For ScIn3Cu4O8 (C2/m), the biaxial strain in the (001) plane is varied until the calculated mean nearest-neighbour distance equals 1.9539 Å within 0.0020 Å. All runs use MACE-MPA-0 in MACE 0.3.16. Calculations are available only at the settings -1.6, -0.8, 0, +0.8 and +1.6 %.

The initial run is made at 0 % and gives 1.9379 Å. The value so far is too low. Since stretching a crystal usually moves its atoms apart, the next run used +0.8 %, which gave 1.9457 Å. From the last two runs, a linear estimate puts the target at roughly +1.64 %. At +1.6 %, the nearest setting available, the result is 1.9534 Å. That result is within the tolerance, and the search is complete after three runs.